### Finding the biaxial strain in the (11-20) plane that gives Mg5HgSe2S4 (P3m1) a chosen extinction coefficient at 193 nm

We look for the biaxial strain in the (11-20) plane that brings the extinction coefficient at 193 nm of Mg5HgSe2S4 (P3m1) to 1.73 within 0.01, calculating with PBEsol in VASP. Within this protocol, a run can be made at each of -4.5, -3, -1.5 and 0 %, and at no setting outside this list.

Run 1 is made at 0 %. It gives 1.70.

At the outer end of the range, the first run fell short of the target. This leaves one direction open, and the protocol continues with -1.5 %. The value obtained there is 1.73.

The result lies close enough to the target of 1.73, and the search stops after two runs.